We look for the biaxial strain in the (001) plane that brings the in-plane stress of CaS (rock salt) to 2.00 GPa, within 0.20 GPa, using optB88-vdW calculations in VASP. Only the settings -1.5, -0.75, +0.75 and +1.5 % are available for runs.

First run: -0.75 %, giving -1.21 GPa. +0.75 % is chosen next, because the value is too low and more stretching needs more tensile stress. It gives 1.10 GPa. By a straight line through the last two points, the target lies at about +1.33 %. +1.5 % is nearest and gives 2.09 GPa. The result is close enough to 2.00 GPa, and the search is complete after three runs.